The task is to find the biaxial strain in the (10-10) plane at which the minimum optical phonon frequency of Al2GaN3 (P-3m1) reaches 151 cm⁻¹, within 3 cm⁻¹. Calculations with PBEsol in VASP answer this. Calculations are available only at 0, +1.2, +2.4 and +3.6 %.

Run 1 is at 0 % and gives 168 cm⁻¹. The first run used an extreme setting. Its value was too high. Only settings on one side remain. The next run uses +1.2 %. It gives 151 cm⁻¹. The tolerance is met. The search took two runs in total.